Which of 15 crystals of space group P3m1 has a minimum direct gap of 2.47 eV, within 0.20 eV? The minimum direct gap is calculated with G0W0@PBE in VASP, one candidate at a time. Structural relaxation had been carried out earlier with PBEsol, not with the method of these calculations. The table below gives the known mean atomic mass of every candidate.

```
candidate  mean atomic mass (u)
Al4As3P                      45
AlGa3P4                      45
Y3AlN4                       44
Zn4TeSe3                     78
NaLi5As2                     26
Zn2HgS3                      71
MgZnHgS3                     64
AlB5N6                       14
LiAgB2H8                     12
ScAlN2                       25
ZrSiC2                       36
LaYTe3                      122
GaAl3N4                      26
KLiS2                        28
Ga3AlN4                      37
```

The choice is guided by earlier results for crystals of space group P3m1: in these, a higher mean atomic mass mostly accompanies a smaller minimum direct gap.

The first candidate is Y3AlN4, whose minimum direct gap comes out as 2.93 eV.

As the value is above the target, Al4As3P is tried next, having a higher mean atomic mass (45 u). It yields 2.59 eV.

With the target at 2.47 eV, this result is close enough, and the search concludes with this crystal.